We want to find, among 11 crystals of space group Pmmm, a crystal whose Debye temperature is 353.16 K, allowing 10.00 K. The Debye temperature is calculated for one candidate after another with MACE-MPA-0 in MACE 0.3.16. Before choosing, we list the mean nearest-neighbour distance of each candidate, which earlier calculations have already provided.

| candidate | mean nearest-neighbour distance (Å) |
|---|---|
| HfNb3O8 | 2.060 |
| MnCoNiRu | 2.565 |
| Al6Cu5Rh | 2.577 |
| Fe2PdPt | 2.693 |
| Co3Cu | 2.472 |
| TaNb3O8 | 2.023 |
| CaMgSnPBr3 | 2.875 |
| Mn2Ni4AuPd | 2.621 |
| Ta2CuAu | 2.748 |
| Ti3NbN4 | 2.122 |
| Y2InN3 | 2.413 |

In earlier results for crystals of space group Pmmm, the mean nearest-neighbour distance and the Debye temperature mostly move in opposite directions: a larger mean nearest-neighbour distance tends to come with a lower Debye temperature. This informs which candidate we take. For HfNb3O8, the first candidate, the Debye temperature is 479.28 K. We are above the target, so we move to a larger mean nearest-neighbour distance and take Co3Cu (2.472 Å). The result is 469.29 K. Since the value is too high, we pick a candidate with a larger mean nearest-neighbour distance. That is Fe2PdPt, at 2.693 Å, which yields 354.61 K. So this is the crystal in question, and no further candidates need to be checked.